At which share of Ta replaced by Nb does the density of TaC (rock salt) reach 9.600 g/cm³, within 0.300 g/cm³? To answer this I ran calculations with LDA in GPAW. Only the settings 0, 25, 50, 75 and 100 % can be run, and no values in between.

The first run, at 100 %, gave 8.091 g/cm³. 75 % was tried next, because the first run, made at the end of the range of settings, gave a value that was too low and left candidates on one side only. It gave 9.798 g/cm³.

As this is within the tolerance, no further runs were needed. The search took two runs in total. Between the runs, exactly 9.600 g/cm³ would lie at about 77.9 %, by interpolation.